To find at which strain along [0001] under uniaxial stress the density of In6SbAs4P (P3m1) comes to 5.266 g/cm³, within 0.005 g/cm³, we ran calculations with PET-OMat-S in UPET. Only the settings -1.2, 0, +1.2 and +2.4 % can be used for the calculations.

The search begins at +2.4 %. The result is 5.160 g/cm³.

So far the result is too low. It is known that stretching a crystal usually lowers its density, and this points to 0 % as the next setting. That run gives 5.228 g/cm³.

From the last two runs, a linear estimate places the target near -1.3 %. The run at -1.2 %, the nearest available setting, gives 5.263 g/cm³.

This meets the target: at -1.2 %, the value is 5.263 g/cm³. In total, three runs were needed.

The following table gives each run in turn, in the same order as the calculations were done.

| strain (%) | density (g/cm³) |
|---|---|
| 2.4 | 5.160 |
| 0 | 5.228 |
| -1.2 | 5.263 |